This part of the data set asks at which biaxial strain in the (001) plane the mean nearest-neighbour distance of Pd2SiGe (P2_1) reaches 2.5062 Å, within 0.0020 Å. The answer comes from calculations with PBEsol in VASP 6.6.1. Calculations exist at -2.4, -1.2, 0, +1.2 and +2.4 %. Settings in between were not run.

Starting at 0 %, the calculation gives 2.4831 Å. The current value is too low, and stretching a crystal usually moves its atoms apart. The search therefore moves to +2.4 %, which gives 2.5072 Å. At +2.4 %, the value of 2.5072 Å is close enough to 2.5062 Å, and the search stops there after two runs.